Candidates among magnesium vacancies for a required defect formation energy

Among 14 magnesium vacancies, the one with a defect formation energy of 4.947 eV, within 0.300 eV, was sought. The defect formation energy was calculated for one candidate at a time with PBEsol in VASP. The following table gives the outward shift of the neighbours of the candidates, taken from earlier calculations.

\begin{tabular}{lrrr}
\hline
candidate & crystal structure & defect & mean outward shift of neighbours (Å) \\
\hline
Mg3Sb2 & P-3m1 & Mg vacancy (7-fold site), cell of 29 atoms & -0.08 \\
Mg5In & P-62m & Mg vacancy (next to 3 In and 9 Mg), cell of 35 atoms & -0.04 \\
MgZn3O4 & P3m1 & Mg vacancy, −2\% biaxial strain in the (0001) plane, cell of 31 atoms & 0.17 \\
MgRuSn4 & I4/mcm & Mg vacancy, cell of 23 atoms & -0.07 \\
Mg2SnO4 & spinel & Mg vacancy, cell of 27 atoms & 0.16 \\
Mg3Zn4SeS6 & Cm & Mg vacancy (site 2 of 3), cell of 27 atoms & -0.07 \\
MgCdF4 & P4/mmm & Mg vacancy, cell of 23 atoms & 0.26 \\
Mg6Te2SeS3 & Pmm2 & Mg vacancy (site 2 of 6), cell of 23 atoms & -0.03 \\
MgTaNbO6 & P-42\_1m & Mg vacancy, cell of 35 atoms & 0.10 \\
Mg2ZnCdS4 & R3m & Mg vacancy (site 2 of 2), cell of 31 atoms & -0.01 \\
Mg2NCl & R-3m & Mg vacancy, cell of 27 atoms & 0.16 \\
MgO & wurtzite & Mg vacancy, cell of 47 atoms & 0.23 \\
Mg4Se3S & Pm & Mg vacancy (site 4 of 4), cell of 31 atoms & -0.17 \\
MgSiO3 & Pnma & Mg vacancy, cell of 39 atoms & 0.07 \\
\hline
\end{tabular}

The selection was guided by earlier results for magnesium vacancies, in which a larger outward shift of the neighbours is mostly accompanied by a higher defect formation energy. The first candidate is the Mg vacancy in MgCdF4, whose defect formation energy was calculated as 11.295 eV. A crystal with a smaller outward shift of the neighbours was needed after this high value, and the Mg vacancy in Mg2ZnCdS4, at -0.01 Å, was calculated, giving 5.739 eV. According to a linear estimate, an outward shift of the neighbours of about -0.05 Å is required. The nearest candidate left is the Mg vacancy in Mg5In, at -0.04 Å, which gave 0.512 eV. A straight line through the last two results indicates an outward shift of the neighbours near -0.01 Å. Among those left, the Mg vacancy in Mg6Te2SeS3 (-0.03 Å) is nearest and gave 5.158 eV. Since the result corresponds to the target of 4.947 eV, this crystal was taken as the one sought.